### Search over strain along [001] under uniaxial stress for a target mean nearest-neighbour distance in TiNbO4 (Cmmm)

At what strain along [001] under uniaxial stress does the mean nearest-neighbour distance of TiNbO4 (Cmmm) come to 2.0083 Å, within 0.0005 Å? To answer this, we carried out PBE calculations with VASP 6.6.1. Runs could be performed only at 0, +1, +2 and +3 %.

A first run at 0 % gives 2.0048 Å. Our value is too low. We know that stretching a crystal usually moves its atoms apart, so the next setting to try is +1 %, and it yields 2.0084 Å. This is within the tolerance of the target, and the search ends here.